### How to search films that contain molybdenum for a target density of states near the Fermi level

Here we search among 12 films that contain molybdenum for a density of states near the Fermi level of 0.734 states/eV per atom. A result within 0.030 states/eV per atom counts as a match. We calculate the candidates one after another with PBEsol in GPAW 26.7.0. The table below lists the mean nearest-neighbour distance of each candidate, known from earlier calculations.

```
candidate       crystal structure                     film  mean nearest-neighbour distance (Å)
MoSiC2(11-20)                 R3m                    9.3 Å                               1.8961
TiMoC2(11-20)                R-3m                    7.6 Å                               2.0763
OsMo(11-20)               WC type                    9.6 Å                               2.5893
MoB2(11-20)                P6/mmm                   10.6 Å                               1.9389
AlW2MoSi5(100)                  –  12 Å, Al at the surface                               2.5443
NbMo(110)               CsCl type                    6.8 Å                               2.7213
TaMo(100)                    Cmmm                    6.4 Å                               2.6316
TaW2Mo2(100)                 C2/m                    6.5 Å                               2.6230
Ti2AlMo(110)              Heusler                    8.9 Å                               2.6472
TiMoC(11-20)                 P3m1                    4.5 Å                               2.0245
TaMoC2(11-20)               P-6m2                    4.4 Å                               2.0777
VMoGe4(100)                P2_1/m                   18.9 Å                               2.5515
```

Among films that contain molybdenum, a larger mean nearest-neighbour distance mostly goes together with a higher density of states near the Fermi level, as earlier results show. This gives us a useful hint for choosing the next candidate.

We start with Ti2AlMo(110), whose density of states near the Fermi level comes out as 1.030 states/eV per atom.

To bring the value down, a crystal with a smaller mean nearest-neighbour distance is needed. AlW2MoSi5(100), with a mean nearest-neighbour distance of 2.5443 Å, gives 0.555 states/eV per atom.

Joining the last two results with a straight line points to a mean nearest-neighbour distance near 2.5831 Å. We choose OsMo(11-20), whose mean nearest-neighbour distance of 2.5893 Å is closest, and get 0.797 states/eV per atom.

Since the value exceeds the target, the next candidate should have a smaller mean nearest-neighbour distance. The calculation for VMoGe4(100), whose mean nearest-neighbour distance is 2.5515 Å, gives 0.636 states/eV per atom.

The search has now run its course without finding the crystal it was looking for. Based on the results and the rule we followed, the mean nearest-neighbour distance of that crystal should lie between 2.5515 Å and 2.5893 Å. The remaining candidates all lie outside this range. For reference, the closest result was that of OsMo(11-20), at 0.797 states/eV per atom.